Calculations with PBEsol in Quantum ESPRESSO 7.5 are used to find the pressure at which Li2S (antifluorite) has a shear modulus of 39.18 GPa, within 0.40 GPa. Only the settings 0, 3, 6 and 12 GPa are supported for runs.

A first calculation at 0 GPa gives 33.62 GPa. Only settings on one side of the first run remain, since that run sat at the end of the range and fell below the target. Running 3 GPa gives 36.85 GPa. The last two runs define a straight line that meets the target at about 5.2 GPa. The nearest possible setting, 6 GPa, yields 39.26 GPa. That lies within the tolerance, which ends the search.